At what strain along [010] under uniaxial stress does Li2TaNbO6 (C2) have a volume per atom of 12.16 Å³, within 0.02 Å³? Calculations with PBEsol in VASP answer this. Of all possible settings, only 0, +1.2, +2.4 and +3.6 % are covered by calculations.

A first calculation at 0 % returns 11.91 Å³.

Given that stretching a crystal usually gives it more volume, and that the present result is too low, the search continues with +2.4 %. The value there is 12.15 Å³.

With that, the result lies within the tolerance, and the search stops after two runs.